Calculations with revTPSS in VASP are used to locate the share of Al replaced by B at which the density of AlAs (zinc blende) equals 4.266 g/cm³ to within 0.080 g/cm³. Runs are available only at 0, 25, 50, 75 and 100 %.

A first calculation at 100 % yields 5.195 g/cm³.

The starting run, at the edge of the range, returned a value above the target. This leaves settings on a single side. The run with 75 % follows and yields 4.660 g/cm³.

A linear estimate from the last two runs puts the target near 57 %. The closest setting available is 50 %, and it yields 4.293 g/cm³.

This is within the tolerance, and the search ends.